I looked for a crystal among 12 crystals of three elements with a volume per atom of 12.0 Å³, within 0.8 Å³, calculating the volume per atom for one candidate at a time with PBE+U in VASP 6.6.1.

I used the already known mean atomic masses of the candidates, collected in the following table.

| candidate | structure | mean atomic mass (u) |
|---|---|---|
| La3CrO6 | Cmc2_1 | 56.47 |
| Mn4SiO7 | P6_3 | 29.99 |
| Mn8AgO13 | R-3 | 34.33 |
| K2Mn4O7 | P-31m | 31.53 |
| Eu2I2O | Ibam | 114.74 |
| Fe2SO4 | P2_1/c | 29.68 |
| Cr4CdO7 | C2/c | 36.03 |
| Sr5Cr5O14 | P-3m1 | 38.42 |
| CrInO3 | Pnma | 42.96 |
| VAlO3 | R-3 | 25.18 |
| Pr2NiO4 | P4_2/ncm | 57.79 |
| GdAg3Br6 | R-3 | 96.03 |

In earlier results for crystals of three elements, the ones whose mean atomic mass is higher mostly have a volume per atom that is larger. This trend, which I apply only within crystals of three elements, guided the choice.

The first candidate is VAlO3, whose volume per atom comes out as 9.7 Å³.

Because this is too low, I picked Mn8AgO13 next, with a higher mean atomic mass (34.33 u). The calculation yields 11.5 Å³.

The calculation for Mn8AgO13 gives 11.5 Å³, which meets the target of 12.0 Å³.